Target: a formation energy of -3.327 eV/atom, within 0.080 eV/atom, among 12 crystals of space group P-4m2 that contain oxygen. Each candidate is calculated in turn with SevenNet-l3i5 in SevenNet. Earlier calculations provide the volumes per atom below for the candidates.

| candidate | volume per atom (Å³) |
|---|---|
| In2O3 | 14.7 |
| Na4InBH8Cl2O8 | 12.2 |
| Hf3TiO8 | 11.0 |
| ZnCdO2 | 14.6 |
| Hf4Si2GeSnO16 | 11.8 |
| LuNbO4 | 11.3 |
| Zn5CdO6 | 13.1 |
| ZrHfGe2O8 | 11.0 |
| TiNbO4 | 10.6 |
| YTaO4 | 11.6 |
| TaAlO4 | 10.1 |
| ZrHf2TiO8 | 11.1 |

Earlier results for crystals of space group P-4m2 that contain oxygen show that those with a larger volume per atom mostly have a higher formation energy, which guides the choice.

The first candidate is YTaO4, with a formation energy of -3.008 eV/atom. The value is above the target. A candidate with a smaller volume per atom, Hf3TiO8 at 11.0 Å³, gives -3.323 eV/atom. This crystal satisfies the target within tolerance and is the one sought.